We have 14 crystals of two elements, and we want to find one with an elastic constant C11 of 100.26 GPa, within 9.00 GPa. The elastic constant C11 is calculated with SCAN in VASP, one candidate at a time. Before we begin, it helps to look at the volume per atom of each candidate. The values come from earlier calculations and are shown below.

```
candidate,volume per atom (Å³)
GaAu3 (Cu3Au type),16.687
MgAu3 (Cu3Au type),16.720
CaF2 (fluorite),13.263
ZrRu (CsCl type),17.267
AlAs (wurtzite),22.799
PbSe (rock salt),29.073
AlSb (wurtzite),29.389
ZnO (zinc blende),11.791
CsF (rock salt),26.860
CaCl2 (fluorite),24.837
InN (rock salt),12.575
TiNb (CsCl type),17.296
HfO2 (P4_2/mnm),12.257
SiGe (zinc blende),21.331
```

When we choose among the candidates, a pattern from earlier results helps. In crystals of two elements, those with a larger volume per atom mostly have a lower elastic constant C11.

The first candidate is PbSe. Its elastic constant C11 comes out as 131.89 GPa.

To bring the value down, a crystal with a larger volume per atom is needed. AlSb, with a volume per atom of 29.389 Å³, gives 103.19 GPa.

That is within the tolerance, which means we have found the crystal we wanted.